A bulk modulus of 63.72 GPa, within 5.00 GPa, is sought among 16 crystals of space group Cm. Candidates are calculated one after another with PBE in the unnamed plane-wave code. For each candidate, the mean nearest-neighbour distance was calculated earlier. These values appear below.

| candidate | mean nearest-neighbour distance (Å) |
|---|---|
| Ga5InP6 | 2.39 |
| ZrHf2SnO8 | 2.07 |
| AlIn3Sb4 | 2.78 |
| YAlIn2N4 | 2.06 |
| SiGe2Sn3C6 | 1.99 |
| Al6As5P | 2.44 |
| AlGa2InSb2As2 | 2.57 |
| Ca4LiGaAs4 | 2.68 |
| Zn3CdTe2SeS | 2.51 |
| AlGa3O6 | 1.85 |
| Al6SbAs3P2 | 2.45 |
| Si6GeSn2C3 | 2.08 |
| Ga4In2As3P3 | 2.45 |
| Al3In3Bi3As2P | 2.57 |
| Zn3PbTe2SeS | 2.54 |
| YAlInN3 | 2.03 |

The search was guided by earlier results for crystals of space group Cm. In these, the bulk modulus is mostly lower where the mean nearest-neighbour distance is larger.

Zn3PbTe2SeS is calculated first. Its bulk modulus comes out as 35.98 GPa. This lies below the target. A smaller mean nearest-neighbour distance is needed. Ga5InP6 has 2.39 Å and gives 72.90 GPa. A straight line through the last two results puts the target at a mean nearest-neighbour distance of about 2.43 Å. Of the remaining candidates, Al6As5P comes nearest, with 2.44 Å. It gives 69.70 GPa. This exceeds the target. Ga4In2As3P3 is chosen next, since its mean nearest-neighbour distance of 2.45 Å is larger. The result is 62.83 GPa. This is the crystal that was looked for. No further crystals were checked.